Among 11 crystals that contain bismuth, one was sought with a band gap of 3.48 eV, within 0.10 eV. The LDA calculations, run in GPAW 26.7.0, took one candidate at a time. All crystal structures had been relaxed beforehand using PBEsol. The table gives the mean atomic mass of each candidate, known in advance.

```
candidate   structure  mean atomic mass (u)
LaAlBi2O6          R3                  68.0
Bi4Te3S3           Cm                 131.5
KTi2BiO6        I-42m                  44.0
In6BiSb2P3         Cm                 102.9
Ti3Mn3InBi       Amm2                  79.0
B3BiO6             C2                  33.7
YV2BiO8         I-4m2                  44.0
NbBiSe4         P-4m2                 103.0
NaTi2BiO6       I-42m                  42.4
Al3BiO6            C2                  38.6
BaMgBiCl       P4/nmm                 101.5
```

The choice of candidates drew on a pattern seen earlier in crystals that contain bismuth: where the mean atomic mass was higher, the band gap was mostly smaller.

1. The calculation for Ti3Mn3InBi, the first candidate, gave 0.00 eV.
2. That was too low, so the next candidate had a lower mean atomic mass: B3BiO6, with 33.7 u. It gave 3.79 eV.
3. A straight line through the last two results put the target at a mean atomic mass of about 37.4 u. Of the remaining candidates, Al3BiO6 came nearest, with 38.6 u, and it gave 3.49 eV.

With that result, the search had found its crystal after three runs.